## Tuning the mean nearest-neighbour distance of HfSnSe4 (P-3m1) through the biaxial strain in the (0001) plane

Which biaxial strain in the (0001) plane puts the mean nearest-neighbour distance of HfSnSe4 (P-3m1) at 2.7073 Å, allowing 0.0010 Å either way? Runs with r2SCAN+rVV10 in VASP 6.6.1 provide the answer. The calculations could be run only at -1, 0, +1 and +2 %.

We start at +1 %. The result is 2.6976 Å.

The result is too low. Basic physics says that stretching a crystal usually moves its atoms apart. This makes +2 % the sensible next setting. It returns 2.7072 Å. This meets the target closely enough, and the search ends.